**Finding the biaxial strain in the (001) plane that gives BaYSe2F (P4/mmm) a target mean nearest-neighbour distance**

At what biaxial strain in the (001) plane does BaYSe2F (P4/mmm) reach a mean nearest-neighbour distance of 2.6323 Å, to within 0.0020 Å? Calculations with PBEsol in Quantum ESPRESSO can settle this. You can't pick an arbitrary value here. Runs are possible only at -3, -2, -1 and 0 %.

The run at 0 % is the starting point, and it yields 2.6704 Å. At this point the result is too high. The physics helps here: stretching a crystal usually moves its atoms apart. So −1 % is the sensible next step, and it returns 2.6576 Å.

The linear estimate through the last two runs is about −3.0 %. Running the nearest setting, −3 %, gives 2.6328 Å. The result is within the tolerance around the target, which ends the search after three runs.